Among 9 crystals of space group Cc that contain phosphorus, which reaches a band gap of 1.3 eV to within 0.1 eV? VASP calculations with PBEsol, one candidate at a time, will tell. Earlier calculations give the following mean nearest-neighbour distances for the candidates.

```
candidate  mean nearest-neighbour distance (Å)
Ga3As2P                                  2.388
VPO5                                     1.554
TaNb3P4                                  2.515
BaPI                                     2.851
CdSiAsP                                  2.355
TaNb2P3                                  2.515
Al3AsP2                                  2.382
Ga3AsP2                                  2.367
In3AsP2                                  2.559
```

Earlier results for crystals of space group Cc that contain phosphorus show that those with a larger mean nearest-neighbour distance mostly have a smaller band gap. This guides the choice of candidates.

1. The first candidate is In3AsP2, with a band gap of 0.2 eV.
2. The value falls short of the target, so the next candidate has a smaller mean nearest-neighbour distance. Ga3AsP2, at 2.367 Å, gives 1.3 eV.

This crystal matches the target value 1.3 eV, so the search stops after two runs.